This search asks which of 15 films with (10-10) faces has a maximum atomic spin moment of 0.61 μB to within 0.10 μB. Candidates are calculated one by one with PBEsol, using VASP 6.6.1. From earlier calculations, the candidates have the following densities of states near the Fermi level.

| candidate | crystal structure | film | DOS within 0.2 eV of the Fermi level (states/eV per atom) |
|---|---|---|---|
| NiPt(10-10) | R-3m | 6.2 Å | 1.671 |
| NbFe2(10-10) | P6_3/mmc | 4.1 Å | 1.450 |
| Mn3Sb2As(10-10) | – | 10 Å, As at the surface | 0.625 |
| Nb4V2C3(10-10) | – | 8 Å, V at the surface | 0.833 |
| Co2Cu(10-10) | P-3m1 | 6.4 Å | 1.090 |
| CoPt(10-10) | R-3m | 5.4 Å | 1.245 |
| MnBi(10-10) | NiAs type | 7.3 Å | 0.524 |
| CrFeSb2(10-10) | P-3m1 | 13.6 Å | 0.934 |
| MnCoS2(10-10) | P-3m1 | 8.5 Å | 0.647 |
| BaMoS3(10-10) | P6_3/mmc | 17.3 Å | 0.460 |
| CrPdSiSb(10-10) | – | 7 Å, Si at the surface | 0.625 |
| Zr3Ti(10-10) | – | 11 Å, Ti at the surface | 1.552 |
| InNi3(10-10) | P6_3/mmc | 9.1 Å | 1.086 |
| MgCo2(10-10) | P6_3/mmc | 8.2 Å | 1.034 |
| CrPtSbP(10-10) | – | 7 Å, P at the surface | 0.569 |

Earlier results for films with (10-10) faces show that those with a higher density of states near the Fermi level mostly have a smaller maximum atomic spin moment. This guides the choice of candidates.

The first candidate is CrPtSbP(10-10), and its maximum atomic spin moment comes out as 3.12 μB. We need a lower value, so we choose Zr3Ti(10-10) with its higher density of states near the Fermi level of 1.552 states/eV per atom. It gives 0.67 μB. This crystal meets the target of 0.61 μB, so the search stops after two runs.